Adjusting the biaxial strain in the (11-20) plane to bring LaCo5 (P6/mmm) to a target density

Aim: find the biaxial strain in the (11-20) plane at which LaCo5 (P6/mmm) has a density of 8.171 g/cm³ (tolerance 0.009 g/cm³). Method: PET-OMat-S, run in UPET. We are restricted to -1.2, 0, +1.2 and +2.4 %. Any other setting cannot be run.

Run 1, at 0 %, gives 8.286 g/cm³. As the value is too high and stretching a crystal usually lowers its density, the search moves to +2.4 %. This gives 8.175 g/cm³. That meets the target of 8.171 g/cm³ within tolerance. No further runs needed.